The aim of this part of the work was to locate the strain along [0001] under uniaxial stress for which the band gap of K4TaSbO6 (P3) equals 3.05 eV within a tolerance of 0.01 eV. The calculations were carried out with PBE in the unnamed code. Since runs are possible only at -4.5, -3, -1.5 and 0 %, the answer is restricted to these values.

Starting at -3 %, we obtain 3.19 eV. The value is above the target, but a single point cannot reveal which way to move, so a further calculation at -4.5 % was performed. It gives 3.22 eV.

The previous step took the value further from the target, and the next calculation was therefore made at -1.5 %, on the other side. It yields 3.13 eV. Drawing a straight line through the last two points suggests that the target is reached at roughly +1.2 %. At the nearest available setting, 0 %, the calculation yields 3.05 eV. This is close enough to the target of 3.05 eV to fall within the tolerance, which ended the search.